**Search over biaxial strain in the (0001) plane for a target density of HfAl2 (P6_3/mmc)**

At which biaxial strain in the (0001) plane does the density of HfAl2 (P6_3/mmc) reach 7.503 g/cm³, within 0.020 g/cm³? Calculations with PBEsol in GPAW 26.7.0 are used to find it. The available settings are -1.6, -0.8, 0, +0.8 and +1.6 %, and runs at any other setting are not possible.

Starting at 0 % gives 7.577 g/cm³. The search moves to +0.8 %, because the value is too high and stretching a crystal usually lowers its density. At +0.8 % the result is 7.489 g/cm³.

That meets the target of 7.503 g/cm³. Search complete. Exactly 7.503 g/cm³ corresponds to roughly +0.673 %, interpolated between the runs.